We want the thickness of a film with (100) faces at which YScSb (P4/nmm) has a density of states near the Fermi level of 1.278 states/eV per atom, with a tolerance of 0.020 states/eV per atom. Each run is an LDA calculation in VASP. Before these calculations, the structures had been relaxed with r2SCAN, which is a different method. Runs can be done at 4.3, 6.4, 8.6 and 10.7 Å, and at no other setting.

We start at 4.3 Å. The result is 1.847 states/eV per atom. The result of the first run, made at the edge of the range of settings, was above the target. This leaves settings on one side only. Of these, 6.4 Å is run next, with the result 1.496 states/eV per atom. The direction was right, but the step was too small. A run at 8.6 Å, further in the same direction, gives 1.264 states/eV per atom. The result meets the target of 1.278 states/eV per atom within the tolerance. The search stops here.

All runs from this section are collected in the following table, in the order they were carried out.

| thickness (Å) | DOS within 0.2 eV of the Fermi level (states/eV per atom) |
|---|---|
| 4.3 | 1.847 |
| 6.4 | 1.496 |
| 8.6 | 1.264 |